Finding the biaxial strain in the (111) plane at which BaTaO3 (cubic perovskite) reaches a wanted mean nearest-neighbour distance

For BaTaO3 (cubic perovskite), we ask which biaxial strain in the (111) plane gives a mean nearest-neighbour distance of 2.21 Å, with a tolerance of 0.01 Å, and answer it with PBE runs in VASP. Runs can be performed at -1.5, 0, +1.5 and +3 %, but not at any intermediate setting.

The first calculation, at 0 %, yields 2.23 Å.
The result so far is too high. Since stretching a crystal usually moves its atoms apart, we move to -1.5 %, which gives 2.21 Å.
This is within the tolerance, so the search ends here after two runs.